The target is a band gap of 2.369 eV, within 0.070 eV. The candidates are 11 films that contain zinc. One candidate at a time is calculated with PBE in VASP 6.6.1. Earlier calculations provide the mean nearest-neighbour distance for all candidates. The table gives them.

| candidate | crystal structure | film | mean nearest-neighbour distance (Å) |
|---|---|---|---|
| Zn5Te2Se2S(11-20) | R3m | 6.2 Å | 2.44 |
| ZnSiN2(010) | Pna2_1 | 9.5 Å | 1.79 |
| LiZn(111) | Fd-3m | 10.7 Å | 2.62 |
| Zn3Cd2TeS4(11-20) | R3m | 6.1 Å | 2.39 |
| Zn3Ag2(10-10) | – | 12 Å, Ag at the surface | 2.66 |
| Li2Zn3Au(111) | – | 11 Å, Au at the surface | 2.54 |
| LiZnSb(10-10) | P6_3mc | 7.7 Å | 2.61 |
| Zn2CrTe3(010) | Imm2 | 6.6 Å | 2.63 |
| ZnBe3O4(010) | Amm2 | 6.8 Å | 1.54 |
| Mg4ZnO5(001) | Immm | 15.1 Å | 2.08 |
| Mg2Zn(110) | C2/c | 8.6 Å | 2.88 |

Among films that contain zinc, a larger mean nearest-neighbour distance mostly goes with a smaller band gap. This rule comes from earlier results. It is used to pick the next candidate.

The search starts with Zn5Te2Se2S(11-20). The result is 1.834 eV. The target is higher. Hence Mg4ZnO5(001) is tried, whose mean nearest-neighbour distance is smaller at 2.08 Å. Its value is 1.774 eV. The result for Mg4ZnO5(001) moved away from the target. This runs against the rule of thumb. So the mean nearest-neighbour distance is not all that counts. The search goes on. A result that is too low calls for a smaller mean nearest-neighbour distance. The candidate ZnSiN2(010) has 1.79 Å. It yields 2.409 eV. With this result the search is complete after three runs. This crystal is the answer.